In this exercise, we look for the shear strain between [11-20] and [0001] at which ScGaN2 (P3m1) has a band gap of 3.99 eV, to within 0.01 eV. The calculations use B3LYP in VASP. The crystal structures had been relaxed with PBEsol before these calculations. The settings you can choose from are 0, +1.8, +3.6 and +5.4 %, and nothing in between can be run.

The first run, at 0 %, gives 4.08 eV. With +1.8 %, the next run gives 4.06 eV. This is the only direction left, because the first run used the last setting at one end of the range and its value was too high. That moved toward the target, but not far enough. The next run is further on, at +5.4 %, and gives 3.99 eV. This lies within the tolerance of the target, so no further runs are needed.